### Crystals that contain lutetium: matching a target volume per atom

Among 12 crystals that contain lutetium, one with a volume per atom of 28.96 Å³ is sought. The tolerance is 0.40 Å³. Candidates are calculated one after the other with MS2 in GPAW.

For all candidates, the mean atomic mass is known in advance. The values follow.

| candidate | mean atomic mass (u) |
|---|---|
| LuN (rock salt) | 94 |
| LuNi2Sn (Heusler) | 103 |
| LuIr (CsCl type) | 184 |
| LuBe2N2Cl (P-6m2) | 43 |
| LiLuO2 (I4_1/amd) | 53 |
| LuBO3 (R-3c) | 47 |
| LuNiSb (half-Heusler) | 118 |
| LuAuGe (P6_3mc) | 148 |
| LuBi (rock salt) | 192 |
| LuNi2B2C (I4/mmm) | 54 |
| LuAu (CsCl type) | 186 |
| LuAgO2 (R-3m) | 79 |

The candidates are crystals that contain lutetium. For such crystals that contain lutetium, earlier results link a higher mean atomic mass with a larger volume per atom in most cases. The choice relies on this link.

1. The opening candidate is LiLuO2, with a result of 11.74 Å³.
2. That is too low. The next candidate has a higher mean atomic mass. It is LuBi, with a mean atomic mass of 192 u. It gives 28.68 Å³.

This is the crystal sought. The search is complete.